Adjustment of the pressure to reach a chosen volume per atom for KNbO3 (R3m)

At what pressure does the volume per atom of KNbO3 (R3m) reach 13.103 Å³, to within 0.030 Å³? This is answered with a series of optB88-vdW calculations in CP2K 2026.2. The workflow supports runs at the following settings only: 0, 2, 4 and 6 GPa.

The search begins with a run at 0 GPa. The result is 13.290 Å³. Because pressure lowers the volume per atom and the current value is too high, the workflow selects 2 GPa as the next setting. It returns 13.087 Å³. That is within the tolerance of the target value, and no further runs are needed. Between the runs made, the value of 13.103 Å³ itself would be reached at approximately 1.84 GPa.